We seek a crystal with a bulk modulus of 222.7 GPa, within 4.0 GPa, among 13 crystals that contain niobium. Each candidate is calculated in turn with PET-MAD-S 1.6, using UPET.

The starting point is the mean nearest-neighbour distance of each candidate, taken from earlier calculations. The table lists them.

| candidate | mean nearest-neighbour distance (Å) |
|---|---|
| Zr2TiNbN4 (C2/m) | 2.20 |
| Ta3Nb2C5 (C2/m) | 2.22 |
| Ta3NbN5 (Cm) | 2.10 |
| ZrNbGe4 (F222) | 2.68 |
| Sc2Nb2CN3 (R-3m) | 2.21 |
| TiNbSiC (R3m) | 2.28 |
| ScNbB2 (Pmn2_1) | 2.13 |
| NbP (WC type) | 2.54 |
| Ta3NbC4 (R-3m) | 2.23 |
| TaNb3P4 (Pmm2) | 2.50 |
| Nb2Mo (P-3m1) | 2.80 |
| TaNbC2 (Pm) | 2.22 |
| NbVN2 (P3m1) | 1.92 |

For crystals that contain niobium, the bulk modulus has mostly decreased as the mean nearest-neighbour distance increased in earlier results. The choice of the next candidate follows this pattern.

Nb2Mo is calculated first. The result is 135.9 GPa.

The value falls short of the target, so the search moves to a smaller mean nearest-neighbour distance. The next candidate, TiNbSiC, has 2.28 Å. It yields 172.5 GPa.

Since the result is too low, a candidate with a smaller mean nearest-neighbour distance is chosen. NbVN2 has a mean nearest-neighbour distance of 1.92 Å and gives 225.8 GPa.

It meets the target of 222.7 GPa within the tolerance. The search ends after three runs.